**Finding the biaxial strain in the (001) plane that gives AlInPt (half-Heusler) a chosen maximum zone-centre phonon frequency without LO shift**

I tried to determine the biaxial strain in the (001) plane at which AlInPt (half-Heusler) reaches a maximum zone-centre phonon frequency without LO shift of 228 cm⁻¹, allowing a deviation of 1 cm⁻¹. All runs were done with LDA in SIESTA. Runs were possible only at 0, +1.2, +2.4 and +3.6 %, so I had to choose from these values.

I started at +1.2 % and got 237 cm⁻¹. With the value too high and only one point so far, I needed a second run to see the trend. At +3.6 % I got 254 cm⁻¹. A linear estimate from the last two runs put the target at about -0.1 %. I could not use that value exactly, so I ran 0 % instead and obtained 228 cm⁻¹. Because this result is within the tolerance of the target, I did not need any further runs.